To find which of 15 crystals of two elements reaches a Fermi velocity of 3.2 ×10⁵ m/s to within 0.2 ×10⁵ m/s, candidates were calculated in turn using PBE+D3 as implemented in CP2K.

For each candidate, the volume per atom had already been calculated. These values are as follows.

```
candidate     structure  volume per atom (Å³)
Li3In             Fm-3m                 17.77
LiCu               R-3m                 11.78
Ga2Au      antifluorite                 18.99
Li3Zn             Fm-3m                 15.89
LaZn2            P6/mmm                 22.12
NaSb        zinc blende                 40.54
BaSb2            P6/mmm                 36.14
CuBi          NiAs type                 21.47
LiIn               R-3m                 20.92
LuS           rock salt                 18.98
CaSi               Cmcm                 23.14
Ca2N               R-3m                 23.76
BiTe        zinc blende                 46.39
SbTe3               R3m                 31.79
LaHg          CsCl type                 29.03
```

Earlier results for crystals of two elements show that those with a larger volume per atom mostly have a lower Fermi velocity, and this trend guided the choice. The search begins with LuS, which gives 9.5 ×10⁵ m/s. This is too high, so a crystal with a larger volume per atom is taken next: NaSb, with a volume per atom of 40.54 Å³. It gives 3.3 ×10⁵ m/s. Its result meets the target of 3.2 ×10⁵ m/s within the tolerance, which identifies it as the crystal sought.